Finding a crystal of the desired formation energy among crystals of space group P2

The search covered 14 crystals of space group P2, and the aim was a formation energy of −2.81 eV/atom, within 0.10 eV/atom. The formation energy was obtained for each candidate in turn with PBE in the unnamed plane-wave code.

The mean nearest-neighbour distance of each candidate was known from earlier calculations and is listed in the following table.

```
candidate      mean nearest-neighbour distance (Å)
ZrHfTi2O8                                    1.961
HfNbV2O8                                     1.967
GeSnBi2Sb2Te8                                2.937
GeSnBi2Sb2Se8                                2.747
LuScTaNbO8                                   1.969
HfTi2SnO8                                    1.963
Lu2TaNbO8                                    1.976
TiTaNbSi6                                    2.575
In3Cu5O4                                     1.983
WSn3O8                                       1.995
YScTa2O8                                     1.977
ZrSn3O8                                      2.061
GeSnBi2Sb2S8                                 2.626
In3Ag5O4                                     2.137
```

Previous results had indicated that, among crystals of space group P2, a larger mean nearest-neighbour distance usually meant a higher formation energy, and candidates were chosen with this in view.

The first crystal calculated was HfNbV2O8. Its formation energy came out at −2.66 eV/atom. As the value was above the target, ZrHfTi2O8 was calculated next, having a smaller mean nearest-neighbour distance, 1.961 Å. It gave −3.22 eV/atom. Since the result was too low, the search moved to HfTi2SnO8, a crystal with a larger mean nearest-neighbour distance of 1.963 Å. Its value was −2.76 eV/atom. This crystal matched the target, and the search was complete after three runs.